**Identification of a crystal with a specified maximum zone-centre phonon frequency without LO shift among crystals that contain aluminium**

Among 10 crystals that contain aluminium, a crystal with a maximum zone-centre phonon frequency without LO shift of 388 cm⁻¹ ± 20 cm⁻¹ is sought. Candidates are calculated one after another using MACE 0.3.16 at the MACE-MPA-0 level. The table below lists the volume per atom of the candidates, as determined in earlier calculations.

```
candidate           volume per atom (Å³)
Al2CoAg (P4mm)                      14.4
Al2GaInS6 (P-6m2)                   21.0
ScAl2InN4 (Pm)                      12.7
TiTaAl3Co3 (Pmm2)                   13.6
AlCo2Cu (P-6m2)                     11.7
AlCu2BC2 (P-6m2)                    10.5
LiAlIr4O8 (F-43m)                   11.1
MnAl2B6 (R-3m)                       8.1
NaMgAlO3 (C2/c)                     12.0
Al3In2Sb2As3 (R3m)                  28.0
```

In earlier results for crystals that contain aluminium, the volume per atom and the maximum zone-centre phonon frequency without LO shift mostly move in opposite directions: a larger volume per atom goes with a lower maximum zone-centre phonon frequency without LO shift. This trend is used in selecting the next candidate.

1. A first calculation for MnAl2B6 gave a maximum zone-centre phonon frequency without LO shift of 775 cm⁻¹.
2. To bring the value down, the search moved to a larger volume per atom: Al2CoAg, with 14.4 Å³, gave 294 cm⁻¹.
3. A linear estimate from the last two points places the target near a volume per atom of 13.2 Å³. The closest remaining candidate is TiTaAl3Co3, at 13.6 Å³, which yielded 389 cm⁻¹.

With this result inside the tolerance, the search among the crystals was concluded after three runs.